Task: find the biaxial strain in the (001) plane at which the density of KNiF3 (cubic perovskite) reaches 3.964 g/cm³, within 0.006 g/cm³. Calculations use CHGNet 0.3.0+D3(BJ) in the chgnet package. The available settings are limited to -0.8, 0, +0.8 and +1.6 %, and no runs are possible in between.

Starting at 0 %, the result is 3.934 g/cm³.
The result so far is too low, and stretching a crystal usually lowers its density. On that basis the search continues with −0.8 %, which returns 3.966 g/cm³.
The search ends here, since the result is close enough to the target. Total: two runs.